We want to find the biaxial strain in the (001) plane at which Ga2AsP (P-4m2) has a density of 4.834 g/cm³, give or take 0.009 g/cm³. To find it, we run PBEsol in Quantum ESPRESSO 7.5. Runs exist for -3, -2, -1 and 0 %. Those are the only settings we can pick from.

Our first setting is 0 %, and it gives 4.773 g/cm³. The current value is too low. It is known that stretching a crystal usually lowers its density. Following that, the next setting is -2 %, with a result of 4.885 g/cm³.

If we draw a straight line through the last two runs, it reaches the target at about -1.1 %. The nearest setting we can use is -1 %, and that gives 4.828 g/cm³. That meets the target of 4.834 g/cm³ within the tolerance. The search took three runs in total.